**Finding a target net spin moment per atom in crystals of three elements**

This search covers 10 crystals of three elements. The target is a net spin moment per atom of 0.19 μB, within 0.03 μB, and each candidate gets its own vdW-DF-cx run in SIESTA 5.4.2. Before the calculations, the structures were relaxed with PBE. Earlier calculations provide the following values of density of states near the Fermi level for the candidates.

```
candidate  structure  DOS within 0.2 eV of the Fermi level (states/eV per atom)
CoNiPt          P2/m                                                       1.19
SrCo2As2      I4/mmm                                                       0.72
BaMnGe        P4/nmm                                                       0.48
Co2NiRu3       P-3m1                                                       1.40
Mn3Ni3Ge2       Amm2                                                       1.00
Al5CoNi4        P4/m                                                       0.51
CoNi3Pd2        Amm2                                                       1.40
FeCoB2          Amm2                                                       0.65
Co3NiB2         Fmm2                                                       1.22
SrRuO3          Imma                                                       0.50
```

We use a trend from earlier results for crystals of three elements: where the density of states near the Fermi level is higher, the net spin moment per atom is mostly larger.

1. The search begins with Co3NiB2. The result is 0.39 μB.
2. Too high. Next is Mn3Ni3Ge2, whose density of states near the Fermi level is lower, at 1.00 states/eV per atom. The result is 0.79 μB.
3. For Mn3Ni3Ge2, the value moved away from the target. The density of states near the Fermi level does not explain everything, so we keep searching. Since the result is too high, the next candidate has a lower density of states near the Fermi level: BaMnGe, at 0.48 states/eV per atom, giving 0.00 μB.
4. A straight line through the last two results puts the target at a density of states near the Fermi level of about 0.61 states/eV per atom. Of the remaining crystals, FeCoB2 comes nearest (0.65 states/eV per atom). It gives 0.21 μB.

That matches 0.19 μB. The search ends after four runs.